The aim is to find, among 12 crystals of space group R3m, one with an elastic constant C12 of 60.1 GPa, within 4.0 GPa. Candidates are calculated one after the other with PET-OMat-S in UPET.

Earlier calculations give the volume per atom of each candidate:

\begin{tabular}{lr}
\hline
candidate & volume per atom (Å³) \\
\hline
NbVSiN & 12.8 \\
ZnPb3Se3S & 32.8 \\
TaSi6C7 & 11.0 \\
Li4NiHg2Sn & 16.8 \\
MgZn3CdS5 & 21.9 \\
AlGaIn3Sb5 & 33.9 \\
MgHg4Te2Se3 & 32.5 \\
Mg4Zn3CdTe8 & 32.9 \\
NbSn2B & 19.4 \\
NaTiNCl & 15.2 \\
Al2NiCu & 13.4 \\
TaWSiC & 13.6 \\
\hline
\end{tabular}

Previous results on crystals of space group R3m indicate that the elastic constant C12 is mostly lower when the volume per atom is larger. This trend directs the search.

Run 1: AlGaIn3Sb5, with an elastic constant C12 of 27.0 GPa. Below target, so the next candidate is MgZn3CdS5, with a smaller volume per atom of 21.9 Å³. It gives 45.3 GPa. A straight line through the last two results puts the target at a volume per atom of about 12.2 Å³. Of the remaining candidates, NbVSiN comes nearest (12.8 Å³) and gives 136.7 GPa. A straight line through the two latest results gives a volume per atom of about 20.4 Å³. NbSn2B comes nearest with 19.4 Å³, and its result is 61.5 GPa. NbSn2B meets the target of 60.1 GPa with 61.5 GPa, after four runs.